### Search over pressure for a target net spin moment per atom in Co11Rh (Pmm2)

Goal: find the pressure at which the net spin moment per atom of Co11Rh (Pmm2) reaches 1.42 μB, within 0.01 μB. We run PBEsol calculations in GPAW with local orbitals. The only settings we can calculate are 0, 5, 10, 15 and 20 GPa.

At 10 GPa the calculation returns 1.44 μB. Above target, direction unknown. Second run at 5 GPa: 1.46 μB.

A straight line through the last two runs reaches the target at about 15.0 GPa. The nearest available setting is 15 GPa, and it gives 1.42 μB. This meets the target of 1.42 μB, so no further runs are needed.